We look for a crystal among 8 films that contain nitrogen with a minimum direct gap of 0.878 eV, to within 0.070 eV. Each candidate is calculated separately, using r2SCAN in VASP 6.6.1.

The following table gives the mean nearest-neighbour distance for each candidate, as obtained in earlier calculations.

| candidate | crystal structure | film | mean nearest-neighbour distance (Å) |
|---|---|---|---|
| Sc2AlN3(001) | I4/mmm | 19.6 Å | 2.070 |
| Si2SnN4(010) | P2_1/m | 6.1 Å | 1.716 |
| CdSiSbN(11-20) | P3m1 | 7.8 Å | 2.020 |
| Al3SbPN(010) | Cm | 5.4 Å | 2.078 |
| NaNO2(110) | Imm2 | 6.1 Å | 1.539 |
| Ga2AsN(11-20) | R3m | 3.6 Å | 1.992 |
| InN(110) | zinc blende | 5.3 Å | 2.092 |
| CuPN2(110) | I-42d | 7.7 Å | 1.707 |

For films that contain nitrogen, earlier results suggest that the minimum direct gap is mostly smaller when the mean nearest-neighbour distance is larger. The choice of candidates follows this trend. First up is Ga2AsN(11-20), with a result of 2.558 eV. Too high, so we choose a larger mean nearest-neighbour distance. The next candidate is InN(110) (2.092 Å), which gives 0.884 eV. Since this matches 0.878 eV within the tolerance, the search ends with this crystal.